This search determined the share of Ge replaced by Si at which the lattice parameter c of GeSnO4 (Cmmm) equalled 3.023 Å within 0.001 Å, using rigid-ion Morse in LAMMPS 22 Jul 2025. At no setting other than 0, 25, 50, 75 and 100 % was a run possible.

At 75 %, the starting point, the result was 3.016 Å.

The value lay below the target. Since a single run gave no direction, a second was made at 100 %, giving 3.015 Å.

Since the value had moved away from the target, 25 %, on the other side, was tried next and gave 3.024 Å.

This met the tolerance, and the search stopped after three runs.